### Finding the strain along [100] under uniaxial stress that gives CuAg (P4/mmm) the wanted mean nearest-neighbour distance

Task: find the strain along [100] under uniaxial stress at which the mean nearest-neighbour distance of CuAg (P4/mmm) reaches 2.693 Å, within 0.001 Å. Each trial is an r2SCAN calculation in VASP. The settings that can be run are -2, -1, 0, +1 and +2 %, and nothing in between.

The search begins at -2 %, which gives 2.710 Å. Since the starting setting was an extreme one and its result came out too high, the search can only move in one direction. Trying -1 % gives 2.705 Å.

The last two runs, joined by a straight line, point to about +1.4 %. At +1 %, the nearest setting available, the result is 2.696 Å. A straight line through the last two runs reaches the target at about +1.7 %. The nearest available setting is +2 %, which gives 2.694 Å. With this, the result is within the tolerance and we stop after four runs.